## AlN (wurtzite): finding the pressure that gives the wanted transverse speed of sound

We look for the pressure at which the transverse speed of sound of AlN (wurtzite) reaches 5.62 km/s, within 0.02 km/s, and answer this with PET-OMAD-S calculations in UPET. We restrict the search to 0, 5, 10, 15 and 20 GPa, since the setup allows runs at these settings only.

At 0 GPa, the first calculation yields 6.00 km/s.

At the outermost setting the first run gives a value that is too high. The remaining candidates all lie on one side, and the next run, with 5 GPa, gives 5.99 km/s.

The last step goes the right way but not far enough, so we continue to 10 GPa. It gives 5.91 km/s.

We keep the direction and extend the step to 15 GPa. The result is 5.75 km/s.

A straight line through the last two runs reaches the target at about 19.1 GPa. The nearest available setting is 20 GPa, and it gives 5.63 km/s.

This lies within the tolerance, and the search closes after five runs.